I search 16 crystals that contain iridium for a mean nearest-neighbour distance of 1.9587 Å, within 0.0100 Å. Each candidate gets its own PET-OMat-S calculation in UPET.

Here is the known mean atomic mass of every candidate.

| candidate | structure | mean atomic mass (u) |
|---|---|---|
| LaScIr4 | F-43m | 158.8 |
| Co4Ir2WMo | Amm2 | 112.5 |
| NiIrGe2 | P2_1/m | 99.0 |
| TaCo4Ir2W | Amm2 | 123.1 |
| NiIr2RuSi8 | Pmmm | 64.1 |
| PdIrSiGe | Pm | 99.8 |
| Pd2Ir2Si3Ge | Pm | 94.3 |
| NiPtIr2Si4 | Pm | 93.8 |
| TiIrSi2 | Pmmm | 74.1 |
| CoPtIrRuSi8 | Pmm2 | 64.3 |
| TiIr6SiGe5 | P-6m2 | 122.5 |
| Sr2TiIrS6 | I4/m | 60.8 |
| NiIrRuSi6 | Imm2 | 57.8 |
| TiIrO4 | P2_1/c | 50.7 |
| Co3Ni2IrRu2 | Pmmm | 86.1 |
| PdIrGe2 | P2_1 | 111.0 |

For crystals that contain iridium, earlier results show the mean atomic mass and the mean nearest-neighbour distance mostly rising together. I use this to pick the next candidate.

My first calculation is for Pd2Ir2Si3Ge and gives 2.4417 Å. That is too high, so I take a crystal with a lower mean atomic mass next: TiIrO4, whose mean atomic mass is 50.7 u. It gives 1.9644 Å. That is within the tolerance, so this is the crystal the search was for.